Pressure needed for a chosen band gap in TiSiO4 (F-43m)

At which pressure does the band gap of TiSiO4 (F-43m) reach 7.181 eV, within 0.007 eV? We answer this with G0W0@PBE calculations in VASP. All crystal structures had been relaxed with PBEsol before these calculations. The search is limited to 0, 1.5, 3 and 6 GPa. Runs at other settings are not possible.

Starting at 0 GPa yields 7.100 eV.

The first run used an end setting and gave a value that was too low. Only settings on one side remain. The next is 1.5 GPa, which gives 7.183 eV.

This lies within the tolerance of the target. The search took two runs.

For exactly 7.181 eV, interpolation gives about 1.46 GPa.